# Finding a target band gap among crystals of space group P4_2/nmc

Among 9 crystals of space group P4_2/nmc, we look for a band gap of 4.70 eV, within 0.10 eV. Calculations with PBE in VASP test the candidates one after another. We start from earlier calculations. They give the following formation energy for the candidates.

| candidate | formation energy (eV/atom) |
|---|---|
| ZrO2 | -3.42 |
| TiO2 | -2.93 |
| ZrSe2 | -1.08 |
| Li6HgO4 | -1.56 |
| HfS2 | -1.30 |
| Li6CdO4 | -1.71 |
| Li6ZnO4 | -1.81 |
| HfO2 | -3.51 |
| TiSe2 | -0.76 |

A rule from earlier results applies to crystals of space group P4_2/nmc. Those with a higher formation energy mostly have a smaller band gap. So the formation energy guides the choice.

The search begins with Li6ZnO4. It gives 3.60 eV. Too low. We move to a lower formation energy and pick TiO2 (-2.93 eV/atom). The result is 2.50 eV. This goes against the rule of thumb. TiO2 moved the result away from the target. Other factors matter besides formation energy. The search continues. Since the value is too low, the next choice is HfO2, with a lower formation energy of -3.51 eV/atom. The result is 4.68 eV. This is within the tolerance. It is the crystal we were looking for.